**A search among crystals of space group I4/mmm for a given maximum atomic spin moment**

The target is a maximum atomic spin moment of 2.9 μB, within 0.2 μB. There are 11 crystals of space group I4/mmm to choose from. Each is calculated in turn with PBE+U in VASP.

Earlier calculations report the volume per atom for all candidates. The values are collected in the following table.

\begin{tabular}{lr}
\hline
candidate & volume per atom (Å³) \\
\hline
Ba4Cr3MoO12 & 13.08 \\
EuAl8Cu4 & 15.76 \\
Ca2VMnO6 & 11.45 \\
Ba3Mn2O5F2 & 15.42 \\
Sr4V3TlO12 & 12.94 \\
BaSr2Co2O6 & 14.72 \\
Sr3Mn2O5F2 & 13.83 \\
Eu3Rh4Si16 & 18.04 \\
Ba2MnIn2O6 & 16.13 \\
Ba5VNi2O10 & 16.08 \\
Sr5Fe2MoO10 & 14.95 \\
\hline
\end{tabular}

Among crystals of space group I4/mmm, a larger volume per atom mostly goes with a larger maximum atomic spin moment. This follows from earlier results and guides the search.

For Sr5Fe2MoO10, the first candidate, the calculated maximum atomic spin moment is 4.2 μB. Since the value is too high, we move to a smaller volume per atom. The candidate is Ba4Cr3MoO12 (13.08 Å³), which gives 2.9 μB. The value fits the target within the tolerance. The search ends after two runs.